The question is at which biaxial strain in the (100) plane the density of Ga2SbAs (P-4m2) reaches 5.365 g/cm³, within 0.009 g/cm³. It is answered by r2SCAN calculations in the unnamed code. Only the settings 0, +0.75, +1.5 and +2.25 % can be used for the runs.

At 0 %, a value of 5.425 g/cm³ is found in the first run.

It is known that stretching a crystal usually lowers its density. With the current value too high, the search was therefore moved to +0.75 %, which gave 5.364 g/cm³. The result lies close enough to the target, and no further runs are needed. In total, two runs were made.